We want to find the strain along a shortest lattice vector under uniaxial stress at which the electron affinity of ZrHfSe4 (single layer) reaches 4.910 eV, within 0.003 eV. To answer this, we run HSE06 calculations in VASP 6.6.1. Before these calculations, the structures were relaxed with a different method, PBEsol. The settings open to us are limited to -3, -1.5, 0, +1.5 and +3 %, so only these can be considered.

We start with +3 % and obtain 4.888 eV. Since the first run sat at an extreme setting and gave too low a value, only one direction is left to search. The next run used +1.5 %. It gave 4.902 eV. If we draw a straight line through the last two results, it meets the target near +0.6 %. We therefore run at 0 %, the closest available setting, and obtain 4.916 eV. At this point the search stops. The results for 0 % and +1.5 %, two adjacent settings, enclose the target of 4.910 eV, but neither is within the tolerance, and no setting lies between them. Of the two, 0 % comes closest with 4.916 eV. Interpolating linearly, one would expect the target near +0.6 %.

For reference, here are all of these runs again, in the order in which they were made.

| strain (%) | electron affinity (eV) |
|---|---|
| 3 | 4.888 |
| 1.5 | 4.902 |
| 0 | 4.916 |